The question here is at which biaxial strain in the (100) plane the minimum direct gap of BaCu2O2 (I4_1/amd) reaches 1.198 eV, within 0.020 eV. Calculations with PW91 in VASP 6.6.1 are used to answer it. Relaxed structures were taken from a prior step with r2SCAN. Only the settings -4.5, -3, -1.5 and 0 % were available for the runs.

The first run, at 0 %, gives 1.429 eV. A value that is too high at an end of the range leaves just one direction to go. So the search moves to −3 %. This run gives 1.197 eV. This is within the tolerance, so the search ends here.